Matching a wanted minimum direct gap among crystals of space group C2/c that contain oxygen

Which of 13 crystals of space group C2/c that contain oxygen has a minimum direct gap of 4.5 eV, within 0.2 eV? To answer this, the candidates are calculated one at a time with HSE06@PBE in GPAW. The geometry of each crystal was relaxed beforehand, using PBE. The following table gives the mean atomic mass of every candidate. This property is known in advance.

```
candidate,mean atomic mass (u)
GaAuO3,63
CaAg2O2,58
Li2HfO3,40
SiO2,20
Zn3P2O8,30
Li2CO3,12
YNbO4,41
Y2C2N4O,30
CaGa4O7,36
Zn3As2O8,36
ZnGeO3,37
Zn3Sb2O8,44
SnO2,50
```

Among crystals of space group C2/c that contain oxygen, the mean atomic mass and the minimum direct gap mostly move in opposite directions. So a higher mean atomic mass points to a smaller minimum direct gap. This guides the next choice.

The search begins with YNbO4, which gives 5.8 eV.

Since this is too high, SnO2 is chosen next. Its mean atomic mass, 50 u, is higher. It gives 2.5 eV.

By a linear estimate, the target needs a mean atomic mass of about 45 u. Among the remaining crystals, Zn3Sb2O8 is closest (44 u). It gives 3.1 eV.

The wanted mean atomic mass lies between 41 u and 44 u, judging by the results and the rule that guided the search. No untried candidate falls in this range. The search therefore ends here, after three runs. The closest value was 5.8 eV, for YNbO4.